At which strain along [111] under uniaxial stress does the density of MnNi (CsCl type) come to 8.05 g/cm³, within 0.01 g/cm³? This question is addressed by PBEsol calculations performed with VASP. The settings considered here are limited to -4.5, -3, -1.5 and 0 %.

Starting at -3 %, we obtain 8.12 g/cm³. The present value is too high. Because stretching a crystal usually lowers its density, the appropriate next setting is -1.5 %, and this yields 8.05 g/cm³. As this matches 8.05 g/cm³ within the tolerance, the procedure is complete after two runs.